Which of 13 crystals of space group Imm2 has a band gap of 2.33 eV, within 0.20 eV? I calculate the band gap with TASK in GPAW, one candidate at a time. Before these calculations, the structures were relaxed with r2SCAN. The mean atomic mass of each candidate is already known and is listed below.

<table>
<tr><th>candidate</th><th>mean atomic mass (u)</th></tr>
<tr><td>SrCaHf2O6</td><td>58.1</td></tr>
<tr><td>SrCaTi2O6</td><td>31.9</td></tr>
<tr><td>SrCaZr2O6</td><td>40.6</td></tr>
<tr><td>Zn2BeSe2S</td><td>55.0</td></tr>
<tr><td>Al3AsP2</td><td>36.3</td></tr>
<tr><td>SrCaSn2O6</td><td>46.1</td></tr>
<tr><td>ZnCd4Se2S3</td><td>76.9</td></tr>
<tr><td>Ga3In2As5</td><td>81.3</td></tr>
<tr><td>Al2Ga3Sb5</td><td>87.2</td></tr>
<tr><td>MgZn2Se2S</td><td>57.5</td></tr>
<tr><td>Zn2HgSe2S</td><td>86.9</td></tr>
<tr><td>AlIn2Sb3</td><td>103.7</td></tr>
<tr><td>AlIn2As3</td><td>80.2</td></tr>
</table>

I chose candidates with this in mind: among crystals of space group Imm2, earlier results show that the band gap is mostly smaller where the mean atomic mass is higher.

1. Zn2HgSe2S comes first, and its band gap is 1.62 eV.
2. That is too low, so I take a crystal with a lower mean atomic mass next: AlIn2As3, with 80.2 u. It gives 1.50 eV.
3. Contrary to the rule of thumb, AlIn2As3 took the value further from the target. The mean atomic mass clearly does not decide everything, and I go on. Since the value is below the target, I choose SrCaHf2O6, whose mean atomic mass is lower at 58.1 u. Its result is 5.58 eV.
4. The last two results, joined by a straight line, suggest a mean atomic mass of about 75.7 u. I take ZnCd4Se2S3 (76.9 u) as the nearest candidate left and get 2.18 eV.

ZnCd4Se2S3 meets the target with 2.18 eV, after four runs.